### Selection by effective hole mass within crystals of two elements

Among 9 crystals of two elements, a crystal is sought whose effective hole mass lies within 0.06 mₑ of 2.04 mₑ. The effective hole mass is obtained candidate by candidate from PBE+D3(BJ) calculations in Quantum ESPRESSO. The minimum direct gap of each candidate is known from earlier calculations and is listed below.

```
candidate        minimum direct gap (eV)
KI (rock salt)                       4.0
SeO2 (Pmc2_1)                        3.7
Li2As3 (C2/m)                        0.5
Sb2S3 (P-3m1)                        0.4
CsI (rock salt)                      4.0
CsF (rock salt)                      5.8
AuCl (P4_2/ncm)                      1.9
RbI (rock salt)                      3.9
NaI (rock salt)                      3.8
```

Among crystals of two elements, earlier results indicate that a larger minimum direct gap mostly goes with a larger effective hole mass. The selection of candidates is guided accordingly.

The first candidate is RbI, whose effective hole mass comes out as 1.11 mₑ. Since the value falls short of the target, the next candidate was chosen with a larger minimum direct gap. This is CsF, at 5.8 eV, and the result was 2.05 mₑ. The result matches the target of 2.04 mₑ, so this is the crystal that was looked for.